## Screening crystals that contain gallium by band gap

The task: among 11 crystals that contain gallium, find one with a band gap of 0.67 eV, within 0.08 eV. Each candidate takes a PBEsol calculation in FLEUR, run one after another. All structures had first been relaxed with a separate method, r2SCAN.

Here are the candidates with their known mean atomic mass:

```
candidate    structure  mean atomic mass (u)
GaTlTe2         I4/mcm                   132
GaP               R-3m                    50
GaIn3N4          P-4m2                    59
Al2Ga2SbAs3       Cmm2                    67
AlGaO3             R3c                    29
LaGa2             Imma                    93
GaInAs2          P-4m2                    84
GaHgSbTe           R3m                   130
NbGaO4           I-4m2                    38
GaInSbP           P3m1                    84
V2GaBiO8           P-1                    42
```

We can use a trend from earlier results: in crystals that contain gallium, a higher mean atomic mass usually comes with a smaller band gap.

Candidate one is GaInAs2, and its band gap is 0.00 eV.

This lies below the target. A crystal with a lower mean atomic mass comes next, namely Al2Ga2SbAs3 (67 u), and the result is 0.38 eV.

The last two results give a linear estimate of about 54 u for the mean atomic mass. Of the remaining crystals, GaP, at 50 u, is nearest, and it gives 0.69 eV.

This is the crystal we were looking for.